### Searching crystals of space group I4mm for a wanted net spin moment per atom

The task is to find, among 11 crystals of space group I4mm, a crystal whose net spin moment per atom is 0.894 μB to within 0.030 μB. The net spin moment per atom is computed with PBE in SIESTA 5.4.2, one crystal after another. Keep in mind that the geometries come from a PBEsol relaxation carried out beforehand. From earlier calculations we have the following values of density of states near the Fermi level for the candidates.

| candidate | DOS within 0.2 eV of the Fermi level (states/eV per atom) |
|---|---|
| BaCaVO4 | 0.4 |
| Zr2VCN2 | 0.6 |
| SrCaVO4 | 0.3 |
| TaVSe5 | 0.6 |
| CoNiRu | 1.4 |
| Al3FeCo2Ni2 | 0.5 |
| SrMnOsO4 | 0.4 |
| FeCoNi | 1.1 |
| CoNiPd | 1.0 |
| Co3IrRu | 1.2 |
| CaVPbO4 | 0.3 |

Among crystals of space group I4mm, a higher density of states near the Fermi level has so far mostly gone with a larger net spin moment per atom. This guides the choice of the next candidate.

The first candidate is TaVSe5, and its net spin moment per atom comes out as 0.100 μB.

As the value falls short of the target, the next candidate is chosen with a higher density of states near the Fermi level. This is Co3IrRu (1.2 states/eV per atom), which yields 0.889 μB.

We have found the crystal we were looking for, after two runs.